**The effective electron mass of KNbO3 (R3m) as a function of biaxial strain in the (0001) plane**

This section reports on a search for the biaxial strain in the (0001) plane at which KNbO3 (R3m) attains an effective electron mass of 0.559 mₑ, with a tolerance of 0.005 mₑ. All runs use PBEsol in VASP. Calculations can be carried out only at the following settings: -2.25, -1.5, -0.75 and 0 %.

The initial run was made at 0 % and produced 0.649 mₑ. The first run used the setting at one end of the range, and its value came out too high. That leaves only the settings on one side, so -1.5 % is tried next. It gives 0.580 mₑ. On a straight-line estimate through the last two results, the target lies at about -1.96 %. The next run was therefore made at -2.25 %, the nearest possible setting, and gave 0.556 mₑ. The result is within the tolerance, so no further runs are required.